**Lattice parameter c of CdSe (wurtzite) as a function of share of Se replaced by Te**

The question is this. At what share of Se replaced by Te does the lattice parameter c of CdSe (wurtzite) reach 7.1035 Å, within 0.0200 Å? We answer it with bond-order calculations in LAMMPS 22 Jul 2025. We can only run the calculations at 0, 25, 50, 75 and 100 %.

A first calculation at 0 % gives 6.9942 Å. The first setting was the outermost one available. Its value was too low. So the remaining choices all lie on one side. We try 25 % next and obtain 7.0962 Å. That is close enough to 7.1035 Å. The search stops after two runs.